Among 10 point defects in crystals that contain nitrogen, one with a substitution energy of 6.8 eV is wanted. Results within 0.3 eV count as a match. The substitution energy comes from PBEsol calculations in VASP, done for one candidate after another. Earlier calculations give the change in volume per atom for every candidate. We collect them in the following table.

```
candidate,crystal structure,defect,change in volume (%)
Li5GaTeN2,P4/mmm,"As-doped, cell of 36 atoms",-2.7
TiTaCN,R3m,"B-doped, cell of 28 atoms",0.6
Si2GeN4,Cc,"O-doped, cell of 28 atoms",1.2
HfTi3N4,R-3m,"Sn-doped, cell of 32 atoms",2.2
Ga3AlN4,P3m1,"P-doped, cell of 32 atoms",4.3
Ti2InN,P6_3/mmc,"O-doped, cell of 32 atoms",-0.1
Hf2Nb2CN3,Pm,"Pb-doped, cell of 32 atoms",3.4
Ca2ZnN2,I4/mmm,"Cu-doped, cell of 25 atoms",-1.0
Sc3InN4,I4/mmm,"Pb-doped, cell of 32 atoms",1.5
Si2SnN4,Cc,"O-doped, cell of 28 atoms",0.5
```

We use a trend to guide the search. For point defects in crystals that contain nitrogen, earlier results link a larger change in volume per atom to a higher substitution energy in most cases.

The search begins with Pb-doped Sc3InN4. Its substitution energy is 2.3 eV. This result is too low. So the next candidate should have a larger change in volume per atom. I chose Pb-doped Hf2Nb2CN3, with a change in volume per atom of 3.4 %. It gives 6.7 eV. The target of 6.8 eV is met within the tolerance. The search over crystals took two runs.